We seek the pressure at which MgZnIN (R3m) has a density of 6.67 g/cm³, within 0.05 g/cm³. The calculations use PBE+D3(BJ) in VASP 6.6.1. Only the following settings can be computed: 0, 4, 8, 12 and 16 GPa.

The search begins at 0 GPa. This gives 5.74 g/cm³. The value so far is too low. We know that pressure raises the density. The next setting is therefore 4 GPa. It gives 6.03 g/cm³. A linear estimate puts the target at about 12.8 GPa. The closest setting we can use is 12 GPa. This yields 6.48 g/cm³. A straight line through the last two runs reaches the target at about 15.4 GPa. The nearest available setting is 16 GPa. It gives 6.68 g/cm³. The target of 6.67 g/cm³ is met within the tolerance. The search stops here.